We want to find the pressure at which the band gap of HgPbS2 (R3m) reaches 1.032 eV, within 0.010 eV. We answer this with calculations using HSE06@PBE in GPAW. The relaxation of the structures was done beforehand, with r2SCAN+D3(BJ). The runs are limited to 0, 1.5, 3, 4.5 and 6 GPa.

The first run is at 6 GPa. It gives 0.752 eV. The search started at one end of the range, and the result was too low. That leaves only the settings on one side. I chose 4.5 GPa for the next run. The result was 0.818 eV. The last two runs give a linear estimate of about -0.4 GPa. The nearest available setting is 0 GPa. It gives 1.027 eV. So the target of 1.032 eV is met within the tolerance. It took three runs.